Among 8 crystals of space group Cmcm that contain ruthenium, one with a formation energy of -0.618 eV/atom within 0.060 eV/atom is sought. PBEsol calculations in the unnamed code, one candidate at a time.

Mean atomic mass, already known, for each candidate:

```
candidate  mean atomic mass (u)
Ta3Ru                    160.98
CaRuO3                    37.83
CoRu                      80.00
Al2Ru                     51.68
V3Ru                      63.47
SrRuO3                    47.34
Ti3Ru                     61.17
Al3NiCuRu                 50.71
```

Earlier results for crystals of space group Cmcm that contain ruthenium show that a higher mean atomic mass mostly goes with a higher formation energy. This guides the choice of candidates. The first candidate, V3Ru, gives -0.296 eV/atom. The value is above the target, so the next candidate has a lower mean atomic mass. This is SrRuO3 (47.34 u), which gives -1.847 eV/atom. By a straight line through the last two results, the target lies near a mean atomic mass of 60.12 u. Ti3Ru, at 61.17 u, comes nearest and gives -0.365 eV/atom. Linear estimate for mean atomic mass: about 58.81 u. Next Al2Ru, the nearest remaining at 51.68 u: -0.605 eV/atom. This crystal is the one looked for, and the search ends here.